Using SIESTA 5.4.2 with PBE+D3(BJ), the effective electron mass was computed candidate by candidate to find which of 13 crystals of two elements comes to 0.32 mₑ within 0.03 mₑ. Listed below is the minimum direct gap for each candidate, as known from earlier calculations.

```
candidate  structure  minimum direct gap (eV)
Li3Bi          Fm-3m                      1.3
Se5S              C2                      0.6
ZnF2            Pbcn                      4.0
AgCl       rock salt                      3.2
SnO           Pmn2_1                      1.8
MgF2            Pbcn                      7.0
MgCl2           R-3m                      5.6
Na2Te3          Cmce                      0.6
MgS         wurtzite                      3.5
CaCl2           R-3m                      5.6
CdCl2           R-3m                      3.7
SiO2           Fd-3m                      6.2
SrF2        fluorite                      7.0
```

Among crystals of two elements, a larger minimum direct gap has mostly gone with a larger effective electron mass in earlier results, and the choice of candidates follows this trend. To begin, Na2Te3 is taken, giving an effective electron mass of 0.19 mₑ. Below target. Next is SnO, chosen for its larger minimum direct gap (1.8 eV), with the result 0.31 mₑ. Hence this crystal is the one being looked for, and no further candidates need to be examined.